The mean nearest-neighbour distance of SiGe3 (P6_3mc) depends on the biaxial strain in the (0001) plane. We look for the biaxial strain in the (0001) plane that gives 2.4041 Å, within 0.0010 Å. For this we run MACE-MPA-0 calculations in MACE. The calculations can be done only at -2.4, -1.6, -0.8 and 0 %.

At 0 %, the first run gives 2.4258 Å.

The last result was too high. The next step follows from the fact that stretching a crystal usually moves its atoms apart. We therefore try -1.6 %. The run gives 2.4127 Å.

The last two runs give a linear estimate of about -2.65 %. The nearest available setting is -2.4 %. There we get 2.4040 Å.

This value is close enough to the target. No further runs are needed.